The aim is to identify which of 13 crystals that contain lead has a minimum direct gap of 2.10 eV, to within 0.09 eV. The minimum direct gap is calculated with PBEsol in GPAW 26.7.0, one candidate at a time. The calculations were performed on crystal structures that had first been relaxed with r2SCAN. For all candidates, the mean atomic mass is known in advance and is given below.

| candidate | mean atomic mass (u) |
|---|---|
| BaPb3O4 (I4mm) | 102.87 |
| ScNbPb2O6 (Amm2) | 64.83 |
| ZrSnPb2O6 (Pmm2) | 72.03 |
| HfPbO3 (cubic perovskite) | 86.74 |
| Pb6Te2SeS3 (C2/m) | 139.46 |
| PbZrO3 (cubic perovskite) | 69.28 |
| Pb10SeS9 (C2/m) | 121.98 |
| Pb2TeS (R-3m) | 143.51 |
| SrSn2PbO6 (P4/mmm) | 62.82 |
| SnPbB2O6 (R-3) | 44.35 |
| PbZrO3 (Pbam) | 69.28 |
| Pb2TeS (Cm) | 143.51 |
| Pb2SbBr (P3m1) | 154.02 |

For crystals that contain lead, previous results suggest that the mean atomic mass and the minimum direct gap tend to move in opposite directions: those with a higher mean atomic mass mostly have a smaller minimum direct gap. This serves as a guide in the present search.

1. The calculation for Pb6Te2SeS3, taken first, gives 0.43 eV.
2. To raise the result, a candidate with a lower mean atomic mass is selected, namely HfPbO3 (86.74 u). It yields 2.35 eV.
3. A straight line through the last two results places the target at a mean atomic mass of about 93.60 u. Of the remaining candidates, BaPb3O4 comes nearest, with 102.87 u, and it gives 2.15 eV.

The result matches the target of 2.10 eV within the tolerance, so this crystal is identified as the one sought.